This search covers 12 crystals that contain selenium and looks for a volume per atom of 22.43 Å³ within 0.20 Å³, using LDA as implemented in CP2K 2026.2 for one candidate after another.

Each candidate's mean atomic mass is known in advance and given below.

```
candidate    structure  mean atomic mass (u)
Zn2TeSe         Pmn2_1                    84
Zn3HgSe2S2        P3m1                    77
Mg5Zn2Se7         Immm                    58
ZrTiSe4           P2/c                    76
Al2Ag2Se3S          C2                    67
Zn2SiGeSe6          R3                    71
Mg2Zn2Te3Se       Fmm2                    80
Mg2Al2Se5        P-3m1                    55
CdSnTeSe        P4/mmm                   109
SnSe2         P6_3/mmc                    92
ZnCd4Se2S3        Imm2                    77
GeSnSe2         P4/mmm                    87
```

A useful guide for crystals that contain selenium: in earlier results, a higher mean atomic mass mostly came with a larger volume per atom. We choose candidates with this in mind.

First up is Zn2SiGeSe6, with a result of 21.10 Å³. That is too low, so next we take a crystal with a higher mean atomic mass: Mg2Zn2Te3Se, whose mean atomic mass is 80 u. It gives 28.40 Å³. Fitting a straight line to the last two results gives an estimated mean atomic mass of 73 u. ZrTiSe4, at 76 u, is the best match left. It yields 22.62 Å³. The result lies within the tolerance, so this crystal is the one we wanted.